The biaxial strain in the (010) plane at which WMo2Si6 (C222) reaches a given density

The question here is what biaxial strain in the (010) plane brings the density of WMo2Si6 (C222) to 7.392 g/cm³, within 0.007 g/cm³. Runs with SevenNet-0 in SevenNet are used to find it. Within this data set, results can only be looked up at -1.5, -0.75, 0, +0.75 and +1.5 %.

The search starts at -0.75 %, where the result is 7.426 g/cm³.

The value so far is too high. Since stretching a crystal usually lowers its density, the next run uses +0.75 %, which gives 7.351 g/cm³.

The last two runs define a straight line that meets the target at about -0.07 %. The nearest setting available is 0 %, where the calculation gives 7.391 g/cm³.

Since this falls within the tolerance, the search is complete.